Using GPAW with HSE06@PBE, we determined which biaxial strain in the (001) plane brings the band gap of ZrSiO4 (I4_1/amd) to 6.98 eV, allowing a deviation of 0.01 eV. Prior to these calculations, the geometries were optimised with PBEsol. Runs are available at -1.5, -0.75, 0, +0.75 and +1.5 % and at no other settings.

The initial setting of 0 % results in 6.89 eV. As the result lies below the target and one point alone does not show which way to proceed, we tried +0.75 % next, obtaining 6.83 eV. This moves away from the target. Going in the opposite direction to -0.75 % yields 6.95 eV. The last step went in the right direction but not far enough, so the next run was made further on, at -1.5 %. It gives 7.00 eV. Settings -1.5 % and -0.75 % are adjacent among those available, and the target of 6.98 eV lies between their results, yet neither result falls within the tolerance. The closer of the two is -1.5 %, with 7.00 eV. A linear interpolation between the two results reaches the target at about -1.20 %.